We determine the pressure for which the change in volume per atom of AlN (wurtzite) comes to -2.71 %, within 0.10 %, by a sequence of calculations with PBEsol in VASP. At settings other than 1.5, 3, 4.5 and 6 GPa, no runs could be done.

The calculation at 3 GPa serves as a starting point and gives -1.44 %. As the value is too high and its dependence on the setting is not yet known, a second calculation is performed at 6 GPa. It yields -2.78 %. The deviation from the target is now within the tolerance, and the search is concluded.